## Worked example: choosing among crystals of space group R3m by minimum direct gap

In this exercise we search among 12 crystals of space group R3m for one whose minimum direct gap is 5.0 eV within 0.2 eV. Each candidate is calculated in turn with HSE06@PBE in GPAW. The crystal structures used here had been relaxed beforehand with another method, PBE+D3(BJ).

Before any calculation, the mean atomic mass of all candidates is known. It is listed below.

| candidate | mean atomic mass (u) |
|---|---|
| LiGaNCl | 31.53 |
| W4SeS7 | 86.56 |
| GeSnP2 | 63.32 |
| LiAlNCl | 20.84 |
| GaInTeSe | 97.78 |
| HgPbS2 | 117.98 |
| In2PBr | 85.13 |
| LaAgTeSe | 113.34 |
| LiYH2F2 | 22.64 |
| BiSbTeSe2 | 123.26 |
| LuTlPI | 134.31 |
| RbKBr2O8 | 34.36 |

For crystals of space group R3m, earlier results indicate that mean atomic mass and minimum direct gap mostly run against each other. A higher mean atomic mass tends to mean a smaller value of minimum direct gap, and we let this steer the search. The search opens with GeSnP2, whose minimum direct gap is 1.5 eV. Since the result is too low, we choose LiYH2F2, whose mean atomic mass of 22.64 u is lower. The calculation gives 5.0 eV. So the answer is LiYH2F2, with 5.0 eV, found after two runs.